At which pressure does the lattice parameter c of LaCu2 (P6/mmm) come to 3.708 Å, within 0.005 Å? This is determined with WC in GPAW 26.7.0. Calculations are available only at 0, 1, 2 and 3 GPa.

At 0 GPa, the first run yields 3.774 Å.

As pressure usually shortens the lattice parameters and the result so far is too high, the search moves to 2 GPa, giving 3.711 Å.

The result matches the target of 3.708 Å within tolerance, and no further runs are needed.